At which share of B replaced by Al does the shear modulus of BP (zinc blende) reach 103 GPa, within 6 GPa? We answer this with revPBE+D3 calculations in GPAW 26.7.0. Only the settings 0, 25, 50, 75 and 100 % are available for runs.

At 0 %, the calculation gives 165 GPa. 50 % is tried next and gives 78 GPa. It was the only direction left, because the first run used an extreme setting and its value was too high. The last two runs, joined by a straight line, point to about 36 %. The closest setting we can use is 25 %, giving 105 GPa. This is within the tolerance, so the search ends.